At which pressure does the lattice parameter a of BaClF (P4/nmm) reach 4.431 Å, within 0.003 Å? Calculations with PET-OMat-S in UPET 0.3.1 answer this. Runs could be performed at 0, 0.5, 1 and 2 GPa and at no other settings.

To begin with, a run at 0 GPa gives 4.451 Å.

Here the value was too high, and pressure usually shortens the lattice parameters. The next setting chosen on that basis was 0.5 GPa, giving 4.433 Å. Since this is within the tolerance of the target value, the search was complete after two runs.